## Finding a crystal with a specified band gap among crystals of space group R32 that contain oxygen

The question is which of 9 crystals of space group R32 that contain oxygen has a band gap of 6.8 eV, within 0.2 eV. The band gap is calculated for one candidate at a time with G0W0@PBEsol in VASP. All structures were relaxed with PBE before these calculations were carried out.

The following table lists the mean atomic mass of the candidates, which is known beforehand.

```
candidate	mean atomic mass (u)
AlInO3	37.96
MgSiO3	20.08
SiPbO3	56.66
PbTiO3	60.61
GaInO3	46.51
LaYAl2O6	37.78
ScAlO3	23.99
ScGaO3	32.54
SnPbO3	74.78
```

Earlier results for crystals of space group R32 that contain oxygen indicate that those with a higher mean atomic mass mostly have a smaller band gap, and the choice was guided by this.

1. Starting with SiPbO3, a value of 1.3 eV is found.
2. To bring the result up, MgSiO3 was tried, having a lower mean atomic mass of 20.08 u. It gives 7.5 eV.
3. The linear estimate based on the last two points gives a mean atomic mass of about 24.21 u. Among the candidates not yet calculated, ScAlO3 is closest at 23.99 u. It gives 6.9 eV.

This crystal meets the tolerance and is the one that was looked for.